Among 9 sheets that contain sulfur, which one has a band gap of 2.468 eV to within 0.050 eV? We calculate the band gap with revTPSS in VASP 6.6.1, taking one candidate at a time.

We begin from the mean nearest-neighbour distance of the candidates, taken from earlier calculations and given in the table that follows.

| candidate | mean nearest-neighbour distance (Å) |
|---|---|
| Pb8Se5S3 | 2.7580 |
| ZrSeS | 2.6084 |
| Ga2SeS | 2.4024 |
| Ge2Bi2S5 | 2.7204 |
| PtSeS | 2.4370 |
| W2MoSe2S4 | 2.4274 |
| Pb8SeS7 | 2.6967 |
| Cd2SeS | 2.6919 |
| In2SeS | 2.5958 |

To guide the choice, we rely on earlier results for sheets that contain sulfur: in these, a larger mean nearest-neighbour distance is mostly found together with a smaller band gap.

1. Starting with Ge2Bi2S5, we obtain a band gap of 0.706 eV.
2. This is too low, so the next candidate should have a smaller mean nearest-neighbour distance. We take Ga2SeS, with a mean nearest-neighbour distance of 2.4024 Å, and obtain 2.435 eV.

This is close enough to the target of 2.468 eV, so this is the crystal we set out to find.